Finding the thickness of a film with (110) faces at which InP (zinc blende) has a given band gap

The task is to find the thickness of a film with (110) faces at which InP (zinc blende) has a band gap of 1.044 eV. A deviation of 0.010 eV is allowed. Each run is a calculation with PBE, done in VASP. The structures used here come from an earlier relaxation with PBEsol. Calculations are available only at 4.2, 10.4, 16.6 and 22.9 Å.

The first setting is 4.2 Å. The value there is 1.747 eV.

Step 2. The value from the first run is too high. That run used an end setting, so all remaining settings lie on one side of it. We take 16.6 Å next. The result is 1.042 eV.

The result lies within the tolerance. We are done after two runs.